Calculations with PBEsol in the unnamed plane-wave code are used to identify which of 8 films that contain yttrium has a work function of 4.443 eV, to within 0.080 eV. They are done one candidate at a time.

For each candidate, the mean nearest-neighbour distance has already been calculated. These values are collected in the following table.

```
candidate       crystal structure                     film  mean nearest-neighbour distance (Å)
YS(001)                         –   11 Å, Y at the surface                                 2.69
GdYS2(001)                      –  11 Å, Gd at the surface                                 2.70
Y2Sc3As5(001)                   –   14 Å, Y at the surface                                 2.70
LuYS2(001)                      –  11 Å, Lu at the surface                                 2.64
LaYMg4Zn4(100)                  –    9 Å, Y at the surface                                 2.70
YC2(001)                   I4/mmm                   12.3 Å                                 1.66
YPd2Ge2(100)               I4/mmm                    8.4 Å                                 2.56
YMnS2(001)                      –  11 Å, Mn at the surface                                 2.51
```

In earlier results for films that contain yttrium, the mean nearest-neighbour distance and the work function mostly move in opposite directions: a larger mean nearest-neighbour distance goes with a smaller work function. This is used to select the next candidate.

Starting with YPd2Ge2(100), the work function is found to be 4.342 eV.

The value is below the target, which points to a smaller mean nearest-neighbour distance. Accordingly, YMnS2(001) (mean nearest-neighbour distance 2.51 Å) is calculated and gives 4.317 eV.

The calculation for YMnS2(001) does not follow the rule of thumb, since it moved away from the target. The mean nearest-neighbour distance alone is therefore not decisive, and the search continues. Since the value lies below the target, YC2(001) follows, with its smaller mean nearest-neighbour distance of 1.66 Å. It yields 4.434 eV.

This agrees with the target of 4.443 eV within the tolerance, which identifies the crystal sought after three runs.